Among 11 crystals of space group P6_3/mmc, I looked for one with a volume per atom of 25.53 Å³ (within 0.60 Å³), calculating the candidates one after another with PBE+D2 in Quantum ESPRESSO. Below are the candidates together with their mean atomic mass, which is known already.

| candidate | mean atomic mass (u) |
|---|---|
| BP | 21 |
| Ag | 108 |
| NaCl | 29 |
| MoS2 | 53 |
| ZrSi | 60 |
| AlCuO2 | 31 |
| InCuO2 | 53 |
| MoSe2 | 85 |
| SbTe | 125 |
| MoTe2 | 117 |
| YCuO2 | 46 |

Earlier results for crystals of space group P6_3/mmc show that those with a higher mean atomic mass mostly have a larger volume per atom, which helps guide the choice of the next candidate.

For the first candidate, SbTe, the calculated volume per atom is 37.54 Å³.

As the result lies above the target, the search continues with ZrSi, where the mean atomic mass is lower at 60 u, and obtains 23.77 Å³.

The value falls short, so the next choice is Ag, whose mean atomic mass of 108 u is higher. Its result is 17.58 Å³.

For Ag the value went the wrong way despite the rule of thumb, which shows that the mean atomic mass alone does not decide the outcome. Even so, the search goes on. Being too low, this calls for a candidate with a mean atomic mass that is higher. MoTe2, at 117 u, gives 25.25 Å³.

This crystal fits the requirement, so no further candidates need to be checked.